For Sc3Al2N5 (C2/m), the biaxial strain in the (100) plane giving a density of 4.05 g/cm³ within 0.02 g/cm³ is searched for, using PBEsol as implemented in VASP. The settings considered here are restricted to -3, -1.5, 0, +1.5 and +3 %.

A first calculation at 0 % gives 4.25 g/cm³. It is known that stretching a crystal usually lowers its density. With the current value too high, the calculation was therefore repeated at +1.5 %, which yielded 4.15 g/cm³.

A straight line through the last two runs reaches the target at about +3.0 %. The nearest available setting, +3 %, gives 4.06 g/cm³. The target is thus reached within the tolerance, and the search was completed after three runs.

In the table below, the runs are reproduced in the order in which they were made.

```
strain (%),density (g/cm³)
0,4.25
1.5,4.15
3,4.06
```